Finding the thickness of a film with (11-20) faces that gives CaSi2 (CdI2 type) a chosen density of states near the Fermi level

At which thickness of a film with (11-20) faces does the density of states near the Fermi level of CaSi2 (CdI2 type) reach 0.266 states/eV per atom, within 0.010 states/eV per atom? Calculations with PBEsol in GPAW 26.7.0 answer this. Calculations are available only at the following settings: 5.8, 7.7, 9.7 and 11.6 Å.

At 7.7 Å, the first calculation gives 0.368 states/eV per atom.
This is too high, and a single run does not show which way to go. So a second run is made at 5.8 Å. It gives 0.485 states/eV per atom.
Since the last step went the wrong way, we switch to the other side. At 11.6 Å the result is 0.221 states/eV per atom.
One of the runs at 7.7 Å and 11.6 Å is above the target and the other below, so 9.7 Å, between them, comes next. It gives 0.260 states/eV per atom.
The search therefore ends after four runs, since the result is within the tolerance.